## Density of crystals of space group P3m1 that contain nitrogen: screening for a target value

Target: density of 6.24 g/cm³, within 0.10 g/cm³, among 12 crystals of space group P3m1 that contain nitrogen. Method AM05, program VASP, one candidate per run.

Candidates and their mean atomic masses, known in advance:

\begin{tabular}{lr}
\hline
candidate & mean atomic mass (u) \\
\hline
ScAlInN3 & 38.1 \\
AlGa2N3 & 34.7 \\
Al2GaB3N6 & 20.0 \\
B2PN & 16.7 \\
YAlBN3 & 28.1 \\
AlBN2 & 16.5 \\
YAl4BN6 & 24.3 \\
ScAlBN3 & 20.8 \\
Al4GaBN6 & 22.7 \\
AlWN2 & 59.7 \\
AlIn2N3 & 49.8 \\
Sc2AlN3 & 26.5 \\
\hline
\end{tabular}

Earlier results for crystals of space group P3m1 that contain nitrogen show that those with a higher mean atomic mass mostly have a higher density. This trend, which holds for crystals of space group P3m1 that contain nitrogen, was used to guide the choice.

1. The search begins with Sc2AlN3, which gives 3.38 g/cm³.
2. Below target, hence a candidate with a higher mean atomic mass: AlWN2 (mean atomic mass 59.7 u) gives 9.01 g/cm³.
3. A straight line through the last two results puts the target at a mean atomic mass of about 43.4 u. Of those left, ScAlInN3 comes nearest (38.1 u) and gives 5.92 g/cm³.
4. This is too low, so a crystal with a higher mean atomic mass is taken next: AlIn2N3, with 49.8 u. It gives 6.00 g/cm³.

The search was concluded with no match found. A mean atomic mass between 49.8 u and 59.7 u is expected for the wanted crystal, based on the results obtained and the rule followed, and the untried candidates were checked against that range without success. Nearest result: AlIn2N3, 6.00 g/cm³.